Finding the biaxial strain in the (111) plane that gives TaRuPb2O6 (Fm-3m) its wanted volume per atom

The aim is to find the biaxial strain in the (111) plane at which TaRuPb2O6 (Fm-3m) attains a volume per atom of 13.034 Å³, to within 0.020 Å³. Calculations with PBE in VASP 6.6.1 provide the answer. We restrict the runs to -3, -2, -1 and 0 %, and no intermediate settings are computed.

The first run, at 0 %, gives 13.128 Å³. The current result is too high, and stretching a crystal usually gives it more volume. The next run therefore uses -2 % and yields 12.925 Å³.

From the last two runs, a linear estimate gives about -0.9 %. The nearest setting we can use is -1 %, which yields 13.029 Å³. This is within the tolerance of the target value, so the search ends.